We searched for the share of Si replaced by Ni that brought the density of Ti2Si3Ge (C2) to 6.9 g/cm³, to within 0.1 g/cm³, using PBEsol calculations in the unnamed code. Only a fixed set of settings was available for the simulations: 0, 33.3, 50, 83.3 and 100 %.

The search began at 100 %, which gave 7.6 g/cm³. The first run had used the setting at one end of the range, and its value came out too high. That left only settings on one side, so the next run used 50 %, which gave 6.0 g/cm³. A linear estimate from the last two runs put the target near 78 %, so the run was made at 83.3 %, the closest setting available. It gave 7.0 g/cm³. The value was within the tolerance of the target, which ended the search after three runs.